For 12 crystals of space group P4/nmm, the question is which one has an elastic constant C12 of 55 GPa, give or take 5 GPa. The elastic constant C12 of each candidate is calculated in turn with PBEsol in VASP.

For each candidate, the mean nearest-neighbour distance is already known from earlier calculations:

| candidate | mean nearest-neighbour distance (Å) |
|---|---|
| ScTiSi | 2.705 |
| NbSiAs | 2.594 |
| CaZnSbF | 2.540 |
| CaLiSb | 2.937 |
| HfSiTe | 2.744 |
| KLiS | 2.727 |
| Cr4AlGa | 2.435 |
| LaAgSb2 | 3.004 |
| CaHF | 2.339 |
| BaICl | 3.232 |
| KLiTe | 3.058 |
| TiVSi | 2.456 |

Earlier results for crystals of space group P4/nmm show that those with a larger mean nearest-neighbour distance mostly have a lower elastic constant C12. This guides the choice of candidates.

First in line is BaICl, with an elastic constant C12 of 19 GPa. That is too low, so a crystal with a smaller mean nearest-neighbour distance comes next: KLiTe, with 3.058 Å. It gives 8 GPa. The result for KLiTe moved away from the target, against the rule of thumb, so mean nearest-neighbour distance is not all that counts. The search goes on. Since the value is below the target, a candidate with a smaller mean nearest-neighbour distance is chosen: HfSiTe, at 2.744 Å. Its result is 52 GPa. That makes it the crystal sought, and the search stops after three runs.